This section locates the biaxial strain in the (001) plane at which the calculated volume per atom of Cu2SnS3 (Cc) equals 19.19 Å³, within 0.05 Å³. All runs use PBEsol in GPAW 26.7.0. No setting other than -2, -1, 0, +1 and +2 % can be sampled.

The first run, at 0 %, gives 19.65 Å³. The value obtained so far is too high. It is known that stretching a crystal usually gives it more volume, so the search moves to −2 % and obtains 19.19 Å³. This lies within the tolerance, and the search ends after two runs.